Using PBE in ABINIT 10.8.3, the band gap of MgSiO3 (R-3) is calculated at several values of the biaxial strain in the (0001) plane until it comes to 6.434 eV, within 0.070 eV. The calculations are limited to -3, -1.5, 0, +1.5 and +3 %, and no other settings are possible.

Starting at 0 %, the value comes out as 5.867 eV. The result lies below the target. To find the direction, a second point is calculated at +1.5 %. It gives 5.468 eV. A linear estimate through the two latest runs points to about -2.1 %. Taking the nearest setting, -1.5 %, we obtain 6.183 eV. A straight line through the last two runs reaches the target at about -2.6 %. The nearest available setting is -3 %, which gives 6.425 eV. That is close enough to the target 6.434 eV, and the search ends after four runs.

All runs from this search are collected below in the order they were carried out.

| strain (%) | band gap (eV) |
|---|---|
| 0 | 5.867 |
| 1.5 | 5.468 |
| -1.5 | 6.183 |
| -3 | 6.425 |